Finding the uniaxial strain along z that gives NaI (rock salt) a chosen volume per atom

We want to find the uniaxial strain along z at which NaI (rock salt) has a volume per atom of 33.25 Å³, within 0.06 Å³. To find it, we use calculations with PBEsol, carried out in the unnamed code. Calculations are available only at the following settings: -3, -2.5, -2, -1, -0.5, 0, +0.5, +1, +1.5, +2, +2.5 and +3 %.

Our starting point is 0 %, which gives 32.80 Å³. The value so far is too low. Since stretching a crystal usually gives it more volume, the next setting should lie on the side this indicates, so we try +2 %. It gives 33.46 Å³.

Taking the last two runs and joining them with a straight line, we expect the target at roughly +1.36 %. The closest available setting, +1.5 %, gives 33.29 Å³. The search therefore ends after three runs, since the result is within the tolerance.